Number of layers as a control parameter for the band gap of Sc2Br3F3 (R3)

At which number of layers does the band gap of Sc2Br3F3 (R3) come to 2.9 eV, within 0.1 eV? This is determined from LDA calculations carried out in CP2K. Prior to these calculations, all structures were relaxed with PBE+D3(BJ). The available runs are restricted to 1, 2, 3 and 5 layers, and no intermediate settings can be computed.

Starting at 3 layers, the calculation returns 1.5 eV. This is below the target. To establish which way the value changes, a second run is made at 1 layer, with the result 2.9 eV. Since this is within the tolerance, the search terminates here, having required two runs.